### The lattice parameter a of Ti2O3 (R-3c) as a function of the share of Ti replaced by Al

Using SevenNet with SevenNet-l3i5, we search for the share of Ti replaced by Al at which the lattice parameter a of Ti2O3 (R-3c) comes to 4.92 Å within 0.01 Å. The calculations are limited to a fixed set of settings, namely 0, 25, 50, 75 and 100 %.

A first calculation at 50 % yields 5.02 Å. This is too high, and a single run does not show which way to go, so a second run follows at 100 %. It gives 4.81 Å. A straight line through the last two runs reaches the target at about 74 %. The nearest available setting is 75 %, which gives 4.92 Å. Since this lies within the tolerance, no further runs are needed.